## Finding the share of Ga replaced by In that gives GaP (zinc blende) the wanted effective electron mass

For GaP (zinc blende), the effective electron mass is to be brought to 0.12 mₑ, within 0.01 mₑ, by varying the share of Ga replaced by In. Calculations with PBEsol in VASP supply the values. Only the settings 0, 25, 50, 75 and 100 % can be computed.

Run one is made at 75 % and gives 0.06 mₑ. This is too low, and one run does not show which direction to take. A second run at 100 % gives 0.05 mₑ. Since the value moved away from the target, the direction is reversed. At 50 % the result is 0.08 mₑ. Since the last change fell short of the target, the search goes further, to 25 %. It yields 0.12 mₑ. This is within the tolerance, and the search ends.